So, for ZnTe (zinc blende), we're looking for the shear strain between [001] and [110] where the band gap comes out at 1.292 eV, within 0.010 eV. Each run is an LDA calculation in VASP. Before guessing, remember that the setting can only be 0, +2.25, +4.5 and +6.75 %, because those are the runs we are able to do.

First we try +2.25 %, which gives 1.208 eV.

Too low, then. With a single point there's no telling which direction helps, so we try 0 % and get 1.290 eV.

Here the result is inside the tolerance, and the search is done after two runs.